My goal was to find, among 13 gallium vacancies, one whose defect formation energy comes to 2.48 eV within 0.30 eV. I ran PBEsol calculations in VASP for one candidate at a time.

I already had the maximum shift of a host atom of every candidate from previous calculations, listed below.

```
candidate   crystal structure                                                                  defect  max. shift of a host atom (Å)
LaGa2                  P6/mmm                                            Ga vacancy, cell of 23 atoms                          0.064
AlGa3AsP3                 R3m                                            Ga vacancy, cell of 31 atoms                          0.369
GaIn3P4                 P-43m                                            Ga vacancy, cell of 31 atoms                          0.203
Ga8As7N                    R3                              Ga vacancy (site 3 of 4), cell of 31 atoms                          0.913
GaBO3                    R-3c                                            Ga vacancy, cell of 39 atoms                          0.144
GaAlN2                     Cm                              Ga vacancy (site 1 of 3), cell of 23 atoms                          0.209
Al3GaSbAs3                R3m                                            Ga vacancy, cell of 31 atoms                          0.719
Sc3AlGaN5                I4mm                                            Ga vacancy, cell of 49 atoms                          0.260
GaInAsN                  P3m1                                            Ga vacancy, cell of 35 atoms                          0.452
Ga3Sb2As                I-4m2                             Ga vacancy (next to 4 Sb), cell of 29 atoms                          0.427
GaAl3N4                    Cm  Ga vacancy, −2.25% biaxial strain in the (001) plane, cell of 31 atoms                          0.153
AlGa2BSb4                 R3m                              Ga vacancy (site 2 of 2), cell of 31 atoms                          0.420
MgGa2O4                  Imma                              Ga vacancy (4-fold site), cell of 27 atoms                          0.198
```

For gallium vacancies, previous results suggest that a larger maximum shift of a host atom tends to mean a lower defect formation energy, and I picked candidates accordingly.

The first candidate was the Ga vacancy in GaIn3P4. Its defect formation energy is 4.45 eV. The result exceeded the target, and a candidate with a larger maximum shift of a host atom was chosen, the Ga vacancy in AlGa3AsP3 at 0.369 Å. This gave 4.18 eV. That was too high. I tried the Ga vacancy in GaInAsN next, with a maximum shift of a host atom of 0.452 Å, which is larger, and found 2.51 eV. The Ga vacancy in GaInAsN meets the target with 2.51 eV. It took three runs.